Using VASP with r2SCANh, candidates from 11 crystals that contain yttrium are calculated one by one until the band gap matches 2.263 eV within 0.200 eV. Structures were not relaxed with the method used here but earlier, with r2SCAN. Known in advance is the mean atomic mass of each candidate, as listed here:

```
candidate             mean atomic mass (u)
YCuS2 (P-4m2)                           54
YSc2InN4 (C2/m)                         44
YNiSb (half-Heusler)                    90
YZn2InSi2N6 (P1)                        40
LaYSi2O7 (C2)                           36
YTlS2 (R-3m)                            89
Y2Al3B3N8 (Pm)                          25
Y2Si2O7 (C2/m)                          31
YZnSiN3 (Cc)                            37
Y2ScN3 (Immm)                           44
LaYAl2O6 (P-3m1)                        38
```

Among crystals that contain yttrium, earlier results show that a higher mean atomic mass mostly goes with a smaller band gap. We use this to choose the next candidate.

Starting with LaYSi2O7, the result is 6.181 eV. With the value above the target, YTlS2 is chosen for its higher mean atomic mass of 89 u. It yields 2.226 eV. That is within the tolerance, so this crystal is the answer, found after two runs.